We determine at what strain along [100] under uniaxial stress the minimum direct gap of In2SeS (Pm) comes to 0.675 eV within a tolerance of 0.008 eV. The calculations are carried out with PBE+D3(BJ) in VASP 6.6.1. Within the present set of calculations, the setting can take only the values -3, -2, -1 and 0 %, and values in between are not accessible.

The first run, at -2 %, gives 0.632 eV.

This value is too low, and since a single run does not show which way to go, a second run is made at 0 %. It gives 0.519 eV.

A linear estimate based on the two latest runs puts the target near -2.8 %. Running at -3 %, the nearest available setting, we obtain 0.679 eV.

With this value inside the tolerance, the search is complete after three runs.